This page follows a search among 12 crystals of four elements for a maximum zone-centre phonon frequency without LO shift of 755 cm⁻¹, within 20 cm⁻¹. Each candidate gets its own PBEsol calculation in the unnamed code.

The following table gives the bulk modulus of the candidates, taken from earlier calculations.

```
candidate           bulk modulus (GPa)
ScZnAsSe (R3m)                   57.05
TiAl5WMo (P4/mmm)               145.02
Ta2WCN2 (Pm)                    331.06
Mg2Zn2TeS3 (P3m1)                57.09
Hg6Te3Se2S (P3m1)                45.96
ZnTlAsSe (R3m)                   52.12
Sr2VReO6 (Fm-3m)                196.37
BaSrPCl (P4/mmm)                 40.07
InCd2AgSe4 (I-42m)               52.96
ZrNbMoC2 (R3m)                  233.21
Sr2ScNbO6 (P4/mmm)              161.62
AlGaSbP (R3m)                    66.38
```

Earlier results for crystals of four elements show that those with a higher bulk modulus mostly have a higher maximum zone-centre phonon frequency without LO shift. We use this to guide the choice.

First comes InCd2AgSe4, with a result of 203 cm⁻¹.

The result is too low. Next comes ZrNbMoC2, whose bulk modulus is higher at 233.21 GPa, and it yields 633 cm⁻¹.

This is too low, so we move to a crystal with a higher bulk modulus: Ta2WCN2, with 331.06 GPa. It gives 764 cm⁻¹.

This is the crystal we look for, and no further candidates are needed.